### A target elastic constant C44 among crystals of the Cu3Au type that contain platinum

The task is to find which of 11 crystals of the Cu3Au type that contain platinum has an elastic constant C44 of 106 GPa, within 3 GPa. The elastic constant C44 is calculated for one candidate at a time, with PBEsol in VASP 6.6.1. Earlier calculations provide the mean nearest-neighbour distance for each of the candidates, which we collect in the table below.

```
candidate  mean nearest-neighbour distance (Å)
YPt3                                    2.8725
TaPt3                                   2.7937
Pt3Ge                                   2.7683
CdPt3                                   2.8150
Co3Pt                                   2.5488
ZrPt3                                   2.8261
NbPt3                                   2.7925
VPt3                                    2.7353
Mn3Pt                                   2.5398
AlPt3                                   2.7384
ZnPt3                                   2.7397
```

Since earlier results for crystals of the Cu3Au type that contain platinum show that a larger mean nearest-neighbour distance mostly comes with a lower elastic constant C44, we choose the next candidate with this in mind.

For the first candidate, Mn3Pt, the calculation gives 249 GPa. Since the result is above the target, we turn to a crystal with a larger mean nearest-neighbour distance, namely ZrPt3 (2.8261 Å). It gives 138 GPa. That is too high, so the next candidate should have a larger mean nearest-neighbour distance: YPt3, with 2.8725 Å, which gives 106 GPa. The search is thus finished after three runs, since this crystal is the one we set out to find.